### Locating a wanted density among crystals of four elements

Among 9 crystals of four elements, the search looks for a density of 5.1 g/cm³, within 0.2 g/cm³. Each candidate receives its own calculation with PET-OMat-S in UPET 0.3.1. For every candidate, the mean atomic mass is already known and appears in the table.

| candidate | mean atomic mass (u) |
|---|---|
| Al6Sb2As3P (C2) | 55.10 |
| BaCaMg4Bi4 (P2/m) | 111.05 |
| Al5Ni2AgRu (Pmm2) | 51.25 |
| TaW3Si7Ge (Cm) | 83.47 |
| NiPdPt2Ge4 (Pm) | 105.72 |
| YZr2Al3Ni3 (Cm) | 58.71 |
| Si4GeSn3C8 (R3m) | 39.82 |
| Mg6SbPN2 (P4/mmm) | 32.66 |
| BaMgTa2N4 (I-4m2) | 72.45 |

For crystals of four elements, earlier results link a higher mean atomic mass to a higher density in most cases. The choice of the next candidate follows this trend. The first candidate is Mg6SbPN2. Its density is 3.4 g/cm³. The result falls short of the target. The search moves to a higher mean atomic mass and takes Al5Ni2AgRu (51.25 u), which gives 5.2 g/cm³. This crystal is the one the search looks for, so the search stops here.